# Comparing crystals of three elements against a target entropy at 298 K

The question is which of 16 crystals of three elements has an entropy at 298 K of 47 J/(K·mol of atoms), within 1 J/(K·mol of atoms). To answer it, the entropy at 298 K is calculated with PET-OMAD-S in UPET, one candidate after the other. The table below lists the mean atomic mass of each candidate, which is already known.

| candidate | mean atomic mass (u) |
|---|---|
| Ba2BrN (R-3m) | 92.14 |
| ZrSiSe (P4/nmm) | 66.09 |
| K2PtBr4 (P4/mmm) | 84.70 |
| In2CdTe4 (I-4) | 121.78 |
| TiAlN2 (P-4m2) | 25.72 |
| Y4CuIr3 (Im-3m) | 124.48 |
| SiGe2C (P-4m2) | 46.34 |
| Hf3NbB8 (P6/mmm) | 59.57 |
| TiPtGe (half-Heusler) | 105.19 |
| Lu2Si2O7 (C2/m) | 47.10 |
| MgAgBi (half-Heusler) | 113.72 |
| MgCdO2 (P4/mmm) | 42.18 |
| Hf2TiC3 (P-3m1) | 73.48 |
| SrIn2H2 (P-3m1) | 63.86 |
| Ca4SeS3 (Pm-3m) | 41.93 |
| In4SbN3 (P-43m) | 77.88 |

Within crystals of three elements, those with a higher mean atomic mass have mostly shown a higher entropy at 298 K in earlier results, and this guides the search. The first candidate is TiAlN2, and its entropy at 298 K comes out as 14 J/(K·mol of atoms). Since the value is too low, we turn to MgAgBi, with a higher mean atomic mass of 113.72 u. The result is 45 J/(K·mol of atoms). Next comes In2CdTe4, whose mean atomic mass of 121.78 u is closest to the linear estimate of 119.40 u. Its result is 47 J/(K·mol of atoms). This is the crystal that was sought, and no further candidates need to be checked.